Sought here is the strain along [1-100] under uniaxial stress that gives KScO2 (R-3m) a volume per atom of 13.435 Å³ within 0.020 Å³. The values come from PBEsol in VASP 6.6.1. Sampling is restricted to -3, -1.5, 0, +1.5 and +3 %, with nothing in between.

First run: −3 %, giving 13.271 Å³.
Next is −1.5 %, chosen because stretching a crystal usually gives it more volume and the value so far is too low. It gives 13.384 Å³.
Right direction, but short of the target. Going on to 0 % gives 13.502 Å³.
Neither −1.5 % nor 0 % hits the target of 13.435 Å³ within the tolerance, although the two neighbouring settings bracket it. With 13.384 Å³, −1.5 % comes closest. On a straight line between their results, the target falls at about −0.9 %.